We looked for a crystal among 14 crystals of space group P4/mmm whose minimum direct gap is 3.81 eV, within 0.10 eV, calculating one candidate at a time using HSE06@PBE in GPAW. The crystal structures were relaxed beforehand with r2SCAN, a different method from the one used for the values here. The table below gives the mean atomic mass of each candidate, which is known beforehand.

```
candidate   mean atomic mass (u)
K2PtF4                     49.90
Ba2LuTaO6                  72.66
Ba3HfSn2O9                 64.79
Mg3ZnS4                    33.32
CsPbICl2                  107.58
K2SnPbF6                   51.81
Ca2SO                      32.05
KYHf2O6                    58.10
BaSr2Zr3O9                 48.68
CsPbIBr2                  125.36
CsBr2F                     77.93
La2YAlO6                   48.97
KLaHf2O6                   63.10
Al5GaN6                    24.06
```

Among crystals of space group P4/mmm, a higher mean atomic mass has mostly gone with a smaller minimum direct gap in earlier results, and the search uses this.

A first calculation for BaSr2Zr3O9 yields a minimum direct gap of 5.47 eV.

That is too high, so a crystal with a higher mean atomic mass comes next: CsBr2F, with a mean atomic mass of 77.93 u. It gives 3.16 eV.

A straight line through the last two results puts the target at a mean atomic mass of about 69.70 u. Of the crystals left, Ba2LuTaO6 comes nearest (72.66 u), and it gives 2.82 eV.

The result for Ba2LuTaO6 moved away from the target, against the rule of thumb, so the mean atomic mass is not all that matters. The search continues. Since the value is too low, the next candidate should have a lower mean atomic mass. That is La2YAlO6, at 48.97 u, and it yields 3.78 eV.

So this is the crystal we were after, and no further candidates need checking.